The target is a Young's modulus of 329.1 GPa, within 10.0 GPa, among 10 crystals of three elements. Each candidate is calculated in turn with GFN1-xTB, using tblite. Earlier calculations give the mean nearest-neighbour distance of each candidate, as listed below.

```
candidate,structure,mean nearest-neighbour distance (Å)
In6P5N,C222,2.465
ZrV3C4,Pm-3m,2.127
Cu3AgBr4,P-43m,2.546
HfTi3C4,C2/m,2.110
Mo6SbSe8,R-3,2.635
Si4Ge5Sn,Imm2,2.463
Al6AsP5,Pmm2,2.394
Al2In3P5,I-4m2,2.493
TiVC2,Fd-3m,2.076
Si2Ge3Sn3,Cm,2.491
```

Within crystals of three elements, earlier results link a larger mean nearest-neighbour distance to a lower Young's modulus in most cases, which guides the choice of candidates.

1. Starting with Si4Ge5Sn gives 92.1 GPa.
2. Since the result falls short of the target, TiVC2 follows, its mean nearest-neighbour distance being smaller at 2.076 Å. The result is 327.7 GPa.

The search ends here, since this crystal meets the target of 329.1 GPa.